Question: at which biaxial strain in the (100) plane does the minimum direct gap of SiGeSnN4 (Pm) reach 1.482 eV, within 0.020 eV? Answered by calculations with PBEsol in GPAW. The calculations can be done at -4.5, -3, -1.5 and 0 % and at no other settings.

Starting at 0 %, the result is 1.550 eV. The starting setting was the end of the available range, and its value was too high. The search can move in one direction only. Next: -3 %, giving 1.379 eV.

From a linear estimate through the last two points, the target lies at about -1.2 %. The nearest setting available is -1.5 %, which gives 1.487 eV. The target was 1.482 eV, and this result is within tolerance. Done.